The task is to find, among 12 crystals that contain lanthanum, one whose transverse speed of sound is 2.41 km/s within 0.04 km/s. Candidates are calculated one by one with PET-OMAD-S, using UPET.

As a starting point, the mean nearest-neighbour distance of each candidate is taken from earlier calculations and shown in the table.

```
candidate          structure  mean nearest-neighbour distance (Å)
NaLaAl2As2                Pm                                2.677
La4AsP3                Pm-3m                                3.019
La4P3Te                Pm-3m                                3.054
BaLaAl8                 Cmmm                                2.773
LaSc3P4                Pm-3m                                2.743
LaHfPt2                 Amm2                                2.833
La2SeO2                P-3m1                                2.542
CsLaS2                  R-3m                                3.049
La3TeS2               I4/mmm                                2.915
LaGaSe3     cubic perovskite                                2.685
LaAl2            cubic Laves                                3.001
LaPb3             Cu3Au type                                3.468
```

Among crystals that contain lanthanum, a larger mean nearest-neighbour distance has mostly gone together with a lower transverse speed of sound in earlier results, and the search makes use of this.

We begin with LaGaSe3, which gives 2.06 km/s. The result lies below the target. The next candidate therefore has a smaller mean nearest-neighbour distance, namely La2SeO2 at 2.542 Å, and gives 2.44 km/s. Here the target of 2.41 km/s is met, and the crystal in question has been found after two runs.